Share of Al replaced by B as a control parameter for the volume per atom of InAlN2 (P3m1)

Aim of this experiment: find the share of Al replaced by B that brings the volume per atom of InAlN2 (P3m1) to 11.9 Å³ (tolerance 0.2 Å³). Method: TPSS, as implemented in VASP 6.6.1. The runs can only be carried out at the following settings: 0, 33.3, 66.7 and 100 %.

Run 1 is made at 100 %. Result: 10.7 Å³.
Because the opening run was made at an extreme setting and already gave a value that is too low, the search can only move in one direction. We continue with 33.3 %, which yields 12.2 Å³.
At 33.3 % and 100 % we are on opposite sides of the target, so 66.7 %, which lies between them, comes next. It yields 11.4 Å³.
The target of 11.9 Å³ is enclosed by the results for 33.3 % and 66.7 %, two neighbouring settings, but the tolerance is met by neither. The nearer result belongs to 33.3 % and is 12.2 Å³. If one joins the two results by a straight line, it crosses the target at about 46 %.